**Which thickness of a hydrogen-capped film with (110) faces gives SiC (zinc blende) the wanted band gap?**

The aim is a band gap of 2.037 eV for SiC (zinc blende), within 0.020 eV, by changing the thickness of a hydrogen-capped film with (110) faces. Each setting was calculated with PBE, using VASP 6.6.1. One thing to be aware of is that the setting cannot be varied freely. Runs are possible at 4.6, 6.2, 7.7 and 9.3 Å and at no other values.

The first run, at 4.6 Å, gives 2.723 eV. Starting at an extreme setting has a useful consequence here: the value was too high, so every remaining candidate lies on the same side. The next run used 7.7 Å and returned 2.078 eV.

That step went the right way but not far enough, so the next run is at 9.3 Å, further on. It gives 2.026 eV. This result is within the tolerance, which ends the search.